This section looks for the thickness of a film with (010) faces at which AlGa3AsP3 (Cm) has an ionisation energy of 5.33 eV. A deviation of 0.01 eV is allowed. The calculations use PBE in ABINIT. We were limited to runs at 3.9, 5.9, 7.9 and 9.8 Å.

The first calculation is at 3.9 Å. The result is 5.61 eV. A value above the target at the end of the range leaves only one direction open. The run with 7.9 Å comes next and gives 5.37 eV. The last change helped, but the target is still not met. The next setting, 9.8 Å, goes further in the same direction. It gives 5.32 eV. The target of 5.33 eV is met within the tolerance. The search took three runs.